# The transverse speed of sound of crystals of space group P31m that contain nitrogen and the selection of a candidate

Calculations with MACE-MPA-0 in MACE are used, one candidate at a time, to find which of 11 crystals of space group P31m that contain nitrogen has a transverse speed of sound of 4.339 km/s to within 0.090 km/s. The following table gives the known mean atomic mass of every candidate.

```
candidate      mean atomic mass (u)
In6Sb5N                      109.31
Mg3Si2GeN6                    23.81
Al3B3SbP2N3                   28.26
Al3Ga2InN6                    34.94
TaNbN                         95.95
Sc2AlGa3P5N                   41.24
Mg3Si2GeP3N3                  28.05
Al2Ga3InAs3N3                 53.73
AlGa5N6                       38.30
Al6As3PN2                     37.14
Ga6PN5                        43.28
```

Within crystals of space group P31m that contain nitrogen, earlier results show that the transverse speed of sound is mostly lower where the mean atomic mass is higher. This tendency guides the selection.

With Al3Ga2InN6 as the first candidate, the result is 4.456 km/s. With the value too high, AlGa5N6 follows, having a higher mean atomic mass of 38.30 u. It gives 4.309 km/s. This crystal is therefore the one that was sought.